Na4MnSN2 (P4/mmm): setting the lattice parameter c by means of the pressure

To determine the pressure at which Na4MnSN2 (P4/mmm) attains a lattice parameter c of 8.531 Å, within 0.020 Å, a series of r2SCAN calculations was carried out in VASP 6.6.1. Only the settings 0, 1.5, 3, 4.5 and 6 GPa can be examined, as the runs are restricted to these values.

A first run at 3 GPa produces 8.487 Å. It is known that pressure usually shortens the lattice parameters. As the result so far was too low, the search continued with 1.5 GPa, yielding 8.582 Å. Although the target of 8.531 Å lies between the values obtained at the neighbouring settings 1.5 GPa and 3 GPa, neither value is within the tolerance, so the search found no setting. The nearest result, 8.487 Å, belongs to 3 GPa, and interpolating along a straight line gives about 2.3 GPa as the point where the target would be reached.